Among 12 crystals that contain tellurium, one with a minimum direct gap of 0.47 eV, within 0.04 eV, was sought. The minimum direct gap was calculated for one candidate at a time with CP2K 2026.2 at the PBE level. The following table lists the candidates together with their known mean atomic mass.

```
candidate    structure  mean atomic mass (u)
SnPb4Te2Se3        R3m                143.96
Zn3Te2S          I-4m2                 80.57
Cd3Te2S          I-4m2                104.08
MgZnAl4Te8       F-43m                 87.03
Sc4GeSnTe8        C222                 99.43
SnPb2TeSe2       P-3m1                136.44
ScSbTe3             Cc                109.90
Rb2TeBr6         Fm-3m                 86.44
Pb6Te2SeS3        C2/m                139.46
Mg6Te2SeS3        P3m1                 48.02
SnPbTe2           Pmm2                145.28
Pb5TeS4           C2/m                129.18
```

In earlier results for crystals that contain tellurium, candidates with a higher mean atomic mass mostly showed a smaller minimum direct gap. The search is directed accordingly. The first candidate was ScSbTe3, for which a minimum direct gap of 0.76 eV was obtained. A result above the target was obtained, so SnPb2TeSe2 was selected, having a higher mean atomic mass of 136.44 u. The calculation gave 0.27 eV. A linear estimate from the last two results placed the target at a mean atomic mass of about 125.61 u. The nearest candidate left was Pb5TeS4 (129.18 u), which gave 0.47 eV. This crystal is therefore the one that was sought, and the search is ended.